# Finding the thickness of a film with (110) faces that gives ZnSe (zinc blende) a target minimum direct gap

At which thickness of a film with (110) faces does the minimum direct gap of ZnSe (zinc blende) come to 2.403 eV, within 0.040 eV? To answer this, PBEsol calculations are run in Quantum ESPRESSO 7.5 at several settings. Calculations are possible at 4, 8, 12 and 15.9 Å. Settings in between these values are not covered.

At 15.9 Å, the first calculation gives 1.585 eV. Because the first run was made at an extreme setting and came out too low, every remaining choice lies on one side of it. The workflow therefore moves to 8 Å, and this run returns 1.897 eV.

Since the result moved toward the target but fell short, the next setting is 4 Å, further in the same direction. It gives 2.425 eV. That is close enough to the target of 2.403 eV, and the search stops after three runs.